We want to find, among 14 crystals that contain nitrogen, one with an effective hole mass of 0.586 mₑ (within 0.040 mₑ). Each candidate is calculated in turn using mBJ in VASP 6.6.1. For the structures themselves, a relaxation with PBEsol was done first, and these calculations start from it.

The band gap values below come from earlier calculations, one for each candidate.

| candidate | structure | band gap (eV) |
|---|---|---|
| B8P7N | P3m1 | 1.48 |
| YScAlN3 | Imm2 | 1.50 |
| ScIn5N6 | Cm | 1.52 |
| AlGa2BN4 | Pm | 3.98 |
| InBN2 | P-4m2 | 1.66 |
| Mg2SiSnN4 | I-4 | 3.29 |
| Sc4Al3GaN8 | Pm | 1.65 |
| ScBN2 | R3m | 3.56 |
| YSc4AlN6 | Pm | 1.12 |
| Ca12As3PN4 | Pm | 1.70 |
| YScAl2N4 | P2/m | 1.60 |
| MnSiN2 | Pna2_1 | 2.56 |
| InBN2 | P3m1 | 1.53 |
| LiGeNO | Pca2_1 | 4.99 |

To choose the next candidate, it helps that for crystals that contain nitrogen a larger band gap has mostly gone with a larger effective hole mass in earlier results. For the first calculation I took ScIn5N6. The result is 0.531 mₑ. Too low, so the next choice is YScAl2N4, whose band gap is larger at 1.60 eV. The result is 0.562 mₑ. With this result the crystal counts as a match for 0.586 mₑ, and no further candidates need to be checked.